The goal is a minimum optical phonon frequency of 151 cm⁻¹, within 2 cm⁻¹, for ScNi (CsCl type). The setting to adjust is the biaxial strain in the (001) plane, and each run uses MACE-MPA-0 in MACE. You may choose from -3, -1.5, +1.5 and +3 %, and no other settings are possible.

The search begins at -3 %, which gives 181 cm⁻¹. Since the starting setting was an extreme one and its result came out too high, the search can only move in one direction. Trying +1.5 % gives 162 cm⁻¹. Drawing a straight line through the last two results gives an estimate of about +4.1 %. We run at +3 %, the nearest available setting, and get 151 cm⁻¹. That is close enough to 151 cm⁻¹ to lie within the tolerance, so the search stops after three runs.